This part of the work searches over pressure for AlPO4 (P3_221) until its lattice parameter a matches 4.8286 Å to within 0.0300 Å, using PBE calculations in GPAW. Runs are only possible at 0, 5, 10, 15 and 20 GPa.

The first run, at 0 GPa, gives 5.0577 Å. Our current value is too high, and pressure usually shortens the lattice parameters. That tells us which side to search, so the next setting was 10 GPa, giving 4.6517 Å. From the last two points, a straight line hits the target at roughly 5.6 GPa. The closest setting on offer is 5 GPa, with a result of 4.8154 Å. We are now within the tolerance of the target, so no further runs are needed. In total the search took three runs.